At which pressure does the lattice parameter b of MgCdHF3 (Cmcm) come to 6.160 Å, within 0.010 Å? We find out with PBEsol in VASP 6.6.1. Our data set gives results at 0, 3, 6, 9 and 12 GPa only.

The search starts at 0 GPa, with a result of 6.487 Å.
Here pressure usually shortens the lattice parameters. Our result is too high, so 6 GPa is the sensible next step. It yields 6.283 Å.
Fit a straight line to the last two points. It predicts the target at about 9.6 GPa. At 9 GPa, the nearest setting, we obtain 6.203 Å.
The linear estimate from the last two runs is about 10.6 GPa. The nearest setting we can use is 12 GPa. The result is 6.132 Å.
No setting meets the target of 6.160 Å. The settings 9 GPa and 12 GPa are neighbours, and the target lies between their results. Neither result falls within the tolerance. The closest is 12 GPa, with 6.132 Å. A straight line between the two results reaches 6.160 Å at about 10.8 GPa.